For EuPd2Sn2 (P4/nmm), we search for the biaxial strain in the (100) plane that gives a density of 8.532 g/cm³, within 0.008 g/cm³, using PET-OMat-S as implemented in UPET 0.3.1. We compute this quantity only at -0.75, 0, +0.75 and +1.5 %.

The search begins at +0.75 %, which yields 8.517 g/cm³. So far the value is too low. The known trend that stretching a crystal usually lowers its density points toward −0.75 %, and the run there produces 8.608 g/cm³. Since the results at −0.75 % and +0.75 % bracket the target, we choose 0 %, between them, and obtain 8.558 g/cm³. The results for 0 % and +0.75 % enclose the target of 8.532 g/cm³, but the available settings do not allow a closer approach. The nearest result comes from +0.75 % and equals 8.517 g/cm³. Linear interpolation gives an estimate of about +0.48 % for the target.